The aim is to determine the number of layers at which the electron affinity of MgH2O2 (P-3m1) reaches 1.039 eV to within 0.003 eV. The question is addressed through calculations with PBE+D3(BJ) in GPAW. Runs were possible at 1, 2, 3 and 5 layers only, and the discussion below is confined to these settings.

As a starting point, the calculation at 1 layer gives 1.201 eV.

With the initial run placed at the end of the range and its result lying above the target, every remaining candidate setting lies on a single side. Of these, 2 layers is taken next, and it gives 1.072 eV.

Proceeding in the same direction, as the last step was insufficient, the next run at 3 layers yields 1.044 eV.

The previous step brought the value closer to the target without reaching it. Continuing in the same direction, a run at 5 layers yields 1.037 eV.

The deviation from the target is within the tolerance. The search is accordingly complete after four runs.